We search for the pressure at which the lattice parameter a of Tl3AsSe3 (R3m) equals 10.0664 Å within 0.0200 Å, using r2SCAN in VASP 6.6.1. Runs can only be done at 0, 1, 2 and 3 GPa. Nothing in between is available.

Starting at 3 GPa, the calculation returns 9.6878 Å. We know that pressure usually shortens the lattice parameters. With the value so far too low, the next setting to try is 2 GPa. It gives 9.7898 Å. From a linear estimate through the last two points, the target lies near -0.7 GPa. The closest available setting, 0 GPa, yields 10.0797 Å. The target of 10.0664 Å is met within the tolerance, and the search finishes after three runs.